## Adjustment of biaxial strain in the (0001) plane to a target volume per atom in GeC5 (P3m1)

The target is a volume per atom of 7.2 Å³ for GeC5 (P3m1), with a tolerance of 0.1 Å³. The biaxial strain in the (0001) plane is varied between runs, each calculated with LDA in CP2K 2026.2. At settings other than -1.2, 0, +1.2 and +2.4 %, no runs could be done.

The first run, at 0 %, gives 7.4 Å³.

The current result is too high, and stretching a crystal usually gives it more volume. This fixes the side on which the next setting is chosen. At -1.2 % the calculation gives 7.2 Å³. With this value the tolerance is met, and the search is complete.